Target: a mean nearest-neighbour distance of 2.911 Å ± 0.001 Å for Sb (R-3m). The setting varied is biaxial strain in the (0001) plane, and each run is a PET-MAD-S 1.6 calculation in UPET. The available settings are limited to -0.5, 0, +0.5 and +1 %.

Starting at 0 %, the value obtained is 2.916 Å. The current value is too high, and stretching a crystal usually moves its atoms apart. The search therefore continued with -0.5 %, which produced 2.911 Å. This meets the target within the tolerance, and the search finished after two runs.